**Setting the density of ZrZn2 (cubic Laves) through the choice of pressure**

For ZrZn2 (cubic Laves), which pressure brings the density to 7.770 g/cm³, within 0.020 g/cm³? Each trial is a PET-MAD-S 1.6 calculation in UPET 0.3.1. The available settings are 0, 2, 4 and 6 GPa. There are no runs at any other setting.

At 0 GPa, the result is 7.490 g/cm³.

Current value: too low. The physics says that pressure raises the density, so the next setting is 4 GPa, and it yields 7.760 g/cm³.

That is within the tolerance, so the search stops here.